# Finding the pressure at which Cr (bcc) reaches a target longitudinal speed of sound

Using VASP with PBEsol, the search determines the pressure at which the longitudinal speed of sound of Cr (bcc) equals 7.748 km/s, within a tolerance of 0.010 km/s. The available settings are 0, 2, 4, 6 and 8 GPa, and runs at any other setting are not possible.

The first run, at 8 GPa, gives 7.945 km/s. With the starting setting at the edge of what is available and its result above the target, the search can only proceed in one direction. It moves to 6 GPa, where the calculation returns 7.883 km/s. Following a straight line through the previous two runs, the target should lie near 1.6 GPa. The nearest setting that can be used is 2 GPa, and it yields 7.755 km/s. The target is met at 2 GPa, with 7.755 km/s, and the workflow finishes after three runs.